This brief looks for the pressure at which GeTe (R3m) has a volume per atom of 24.840 Å³, to within 0.090 Å³. The calculations use SCAN and are run with GPAW 26.7.0. For reference, the available settings are 0, 1, 2, 3 and 4 GPa, and no others.

The first run, at 2 GPa, gives 25.332 Å³. So far the result is too high, and pressure lowers the volume per atom. The search therefore continues with 4 GPa, and the value becomes 24.497 Å³. The last two points define a straight line that meets the target at about 3.2 GPa. At 3 GPa, the closest available setting, the value is 24.893 Å³. The result meets the target within the tolerance, which ends the search after three runs.